## Hf2GeSnO6 (single layer): finding the biaxial strain in its plane that gives the wanted film height

I looked for the biaxial strain in its plane that gives Hf2GeSnO6 (single layer) a film height of 4.235 Å, allowing 0.005 Å either way. The calculations use SevenNet-0 in SevenNet. The available runs cover 0, +0.5, +1 and +1.5 % and nothing in between.

My first calculation is at 0 %. It gives 4.303 Å.

My first run used a setting at one end of the available range, and the value came out too high. That left only the settings on one side. I ran +1 % next, and it gave 4.236 Å. So the answer is +1 %, where the value is 4.236 Å, close enough to 4.235 Å. I needed two runs.